## A screen of crystals that contain titanium for a target formation energy

The search covers 13 crystals that contain titanium. Its aim is a formation energy of −3.3630 eV/atom, within 0.1000 eV/atom. Each step is one calculation with PBE in CP2K. The following table shows the volume per atom for each candidate. The values come from earlier calculations.

| candidate | volume per atom (Å³) |
|---|---|
| HfTiO4 (P2/c) | 12.8 |
| TiSnSe2S2 (Cm) | 24.6 |
| ZrTiGe2O6 (R3m) | 13.6 |
| TiNbSi2 (Immm) | 15.3 |
| ZrTiO4 (Cmmm) | 11.8 |
| TiTaSi2 (R-3m) | 16.7 |
| BaNaTiBiO6 (F-43m) | 14.0 |
| ZrTiPb2O6 (Pmm2) | 14.4 |
| TiTaC (Cmmm) | 13.6 |
| ZrTiNb2Si4 (Pmmm) | 16.2 |
| TiNbSiGe (Pm) | 16.0 |
| ZrTiSi4 (C2/m) | 15.7 |
| TiTa2Ru3 (P4/mmm) | 15.5 |

The choice of candidate follows a rule for crystals that contain titanium. In earlier results, a larger volume per atom mostly came with a higher formation energy.

The calculation for ZrTiSi4 comes first. Its formation energy is −0.5854 eV/atom. The target is lower. Hence HfTiO4 is tried, whose volume per atom is smaller at 12.8 Å³. Its value is −3.3244 eV/atom. This is the crystal sought. The search stops after two runs.